# Finding the biaxial strain in the (001) plane that gives KSrZrNbO6 (P4/nmm) a chosen density

At what biaxial strain in the (001) plane does the density of KSrZrNbO6 (P4/nmm) come to 4.843 g/cm³, within 0.009 g/cm³? To answer this, we carried out PBEsol calculations with VASP 6.6.1. Only the settings 0, +0.75, +1.5 and +2.25 % are accessible in these calculations.

The search begins at +1.5 %, with a result of 4.901 g/cm³.

At this point the value is too high. It is known that stretching a crystal usually lowers its density. Following this, we chose +2.25 %, which gives 4.843 g/cm³.

This value is close enough to the target of 4.843 g/cm³, and no further runs are needed.